# Sifting through films with (010) faces in pursuit of a given ionisation energy

Among 11 films with (010) faces, is there one whose ionisation energy comes to 4.39 eV, within 0.08 eV? The ionisation energy of each candidate is worked out in turn, using PBE in Quantum ESPRESSO. Previous calculations supply the band gap of all the candidates, gathered in the table below.

```
candidate         crystal structure    film  band gap (eV)
AlGa2As2P(010)                 Imm2  12.0 Å          1.031
Ag2GeS3(010)                 Cmc2_1  10.6 Å          0.950
Sc3AlInN5(010)                 Imm2   4.5 Å          1.402
CuSbS2(010)                    Pnma   5.7 Å          0.823
Sc2TiSiO7(010)                   Cm   8.8 Å          3.825
Ga6As5P(010)                     Cm  18.2 Å          0.808
Zn2Cd3Se3S2(010)                 Cm   8.3 Å          1.627
ZnSb(010)                      Pbca  11.7 Å          0.374
HfO2(010)                    Pca2_1  15.1 Å          3.619
ZnCdHgS3(010)                    Cm   8.1 Å          1.409
SiGeN2O(010)                     Cc   5.7 Å          1.972
```

Earlier results for films with (010) faces show that those with a larger band gap mostly have a higher ionisation energy as well, which helps to guide the choice.

1. Beginning with SiGeN2O(010), we obtain an ionisation energy of 6.36 eV.
2. The last result is too high. Going to a smaller band gap means ZnSb(010), with 0.374 eV, and its result is 4.40 eV.

This crystal is the one the search set out to find.